The aim is to locate the biaxial strain in the (0001) plane for which MgZnO2 (R3m) has a minimum optical phonon frequency of 113.41 cm⁻¹, accurate to 0.20 cm⁻¹, and SIESTA 5.4.2 calculations at the WC level serve this purpose. Only the settings 0, +0.5, +1 and +1.5 % are accessible to the calculations, which restricts the comparison to these points.

The search begins at 0 %, where the result is 112.85 cm⁻¹. A value that is too low at the very end of the range leaves only the settings on one side to be tried, and the search accordingly moved to +0.5 %, where the result was 113.30 cm⁻¹. This lies within the tolerance, and the search ended there.